**Search over share of Ge replaced by C for a given lattice parameter a of Si3Ge3N8 (Pm)**

This search determines the share of Ge replaced by C that gives Si3Ge3N8 (Pm) a lattice parameter a of 7.306 Å within 0.040 Å. Each run is an r2SCAN calculation in GPAW. Results can be obtained for 0, 33.3, 66.7 and 100 %, and for no setting in between or beyond.

Starting at 0 %, the result is 7.828 Å. The first run used the setting at one end of the range. Its value was too high. Only settings on one side are left, so 66.7 % is next. It gives 7.312 Å. This is within the tolerance, and the search ends here.